ZnBeS2 (P3m1): finding the biaxial strain in the (0001) plane that gives the wanted mean nearest-neighbour distance

For ZnBeS2 (P3m1), which biaxial strain in the (0001) plane gives a mean nearest-neighbour distance of 2.1541 Å? A result within 0.0020 Å counts. We find out with PET-MAD-S 1.6 in UPET. Only a fixed set of settings can be run: -3, -1.5, 0, +1.5 and +3 %.

Our first setting is 0 %. It gives 2.1648 Å.

With the value too high, we look to what we know: stretching a crystal usually moves its atoms apart. This points to -1.5 %, which gives 2.1536 Å. That is within the tolerance, so the search stops here.